Problem: find one of 17 crystals that contain nitrogen with a mean nearest-neighbour distance of 2.04 Å, allowing 0.05 Å. Calculations use r2SCAN+D3(BJ) in VASP, one candidate at a time.

The mean atomic mass is already known for each candidate:

| candidate | mean atomic mass (u) |
|---|---|
| InBN2 (P-4m2) | 38 |
| CuSiH12N2O6 (P-1) | 10 |
| Ga3In2As3N2 (Imm2) | 69 |
| CuN2 (fluorite) | 31 |
| Ga3AlN4 (P-43m) | 37 |
| In2As3P4N3 (P3m1) | 52 |
| Al3B3As2N4 (P3m1) | 27 |
| ZrHf2TiBr4N4 (Fmm2) | 73 |
| B5Sb3N8 (P3m1) | 33 |
| AlGaIn2N4 (P-42m) | 48 |
| MgGeN2 (Pna2_1) | 31 |
| GaBN2 (P-6m2) | 27 |
| Na2La2NCl5 (I4/mmm) | 52 |
| NaSi2N3 (Cmc2_1) | 20 |
| Ga2In2AsN3 (Pm) | 61 |
| B6AsN5 (P-6m2) | 17 |
| La2AsN (P4/mmm) | 92 |

Earlier results for crystals that contain nitrogen show that those with a higher mean atomic mass mostly have a larger mean nearest-neighbour distance. This guides the choice of the next candidate.

1. The first candidate is Ga3AlN4. Its mean nearest-neighbour distance comes out as 1.91 Å.
2. This is too low, so a crystal with a higher mean atomic mass is tried next: AlGaIn2N4, whose mean atomic mass is 48 u. It gives 1.97 Å.
3. From the last two results, a linear estimate gives a mean atomic mass of roughly 61 u. Among the candidates left, Ga2In2AsN3 is nearest with 61 u. The result is 2.03 Å.

This crystal is the one sought, and the search ends.